Which of the crystals that contain scandium has the wanted maximum zone-centre phonon frequency without LO shift

Which of 11 crystals that contain scandium has a maximum zone-centre phonon frequency without LO shift of 505.2 cm⁻¹, within 20.0 cm⁻¹? We calculate the maximum zone-centre phonon frequency without LO shift for one candidate at a time with PBEsol in the unnamed plane-wave code. From earlier calculations, the candidates have these bulk moduli:

| candidate | bulk modulus (GPa) |
|---|---|
| LaScSe3 (Pnma) | 65.5 |
| ScAl2Cu3O6 (C2/m) | 167.9 |
| Sc2PtIr (P4/mmm) | 165.9 |
| YSc4InN6 (Cm) | 196.0 |
| Sc2AlGaO6 (P-6m2) | 200.5 |
| ScHfN2 (R-3m) | 244.8 |
| Sc3In2N5 (Immm) | 199.3 |
| YSc2AlN4 (Cm) | 183.6 |
| Sc4AlN5 (R-3m) | 219.9 |
| LiScGe (P6_3mc) | 73.3 |
| Y2ScAg3O6 (C2/m) | 122.8 |

Earlier results for crystals that contain scandium link the two properties: a higher bulk modulus usually means a higher maximum zone-centre phonon frequency without LO shift. We use this to choose.

Y2ScAg3O6 is tried first. Its maximum zone-centre phonon frequency without LO shift is 618.7 cm⁻¹. Since the value is too high, the next candidate has a lower bulk modulus. That is LiScGe, with 73.3 GPa. Its result is 505.3 cm⁻¹. That matches the target of 505.2 cm⁻¹. The search ends here.